## The bulk modulus of crystals of space group P31m: looking for a target value

Which of 11 crystals of space group P31m has a bulk modulus of 66 GPa, within 3 GPa? To find out, the bulk modulus was calculated for one candidate after another with PBEsol in VASP 6.6.1. Earlier calculations give the volume per atom for every candidate, as shown in the following table.

| candidate | volume per atom (Å³) |
|---|---|
| Mg2Zn3CdS6 | 21.189 |
| In6As5N | 25.556 |
| Mg3Si2GeP3N3 | 16.028 |
| Mg3Zn2CdTe6 | 31.647 |
| Sc3Al2InN6 | 12.940 |
| Al6As5N | 20.142 |
| Al3GaB2As6 | 19.475 |
| Mg2Zn3CdO6 | 12.487 |
| Y3Al2InN6 | 14.788 |
| GeSn5C6 | 15.169 |
| Ga6As5N | 20.315 |

The choice of candidates was guided by earlier results for crystals of space group P31m, in which a larger volume per atom is mostly accompanied by a lower bulk modulus. The first candidate is Mg3Si2GeP3N3, and its bulk modulus comes out as 88 GPa. As this is too high, a crystal with a larger volume per atom was needed, and Al3GaB2As6, at 19.475 Å³, gives 85 GPa. The value is above the target, so the next candidate has a larger volume per atom. This is Mg2Zn3CdS6 (21.189 Å³), which gives 67 GPa. As this falls within the tolerance, this crystal is the one sought, and no further crystals were examined.